## Biaxial strain in the (001) plane and the effective electron mass of MgZrTa2O8 (Cm)

The biaxial strain in the (001) plane required for MgZrTa2O8 (Cm) to have an effective electron mass of 1.449 mₑ, within a tolerance of 0.007 mₑ, is found through a series of PBE calculations in Quantum ESPRESSO. Runs can be carried out at 0, +1, +2 and +3 %, and at no other setting.

Starting at +1 %, the calculation returns 1.485 mₑ. As the value exceeds the target and the direction of change is not yet known, a further run at +3 % is made. It yields 1.579 mₑ.

The last two runs, joined by a straight line, point to roughly +0.2 %. At 0 %, the closest setting that can be used, the result is 1.448 mₑ. The setting 0 % satisfies the target, giving 1.448 mₑ. In total, three runs were made.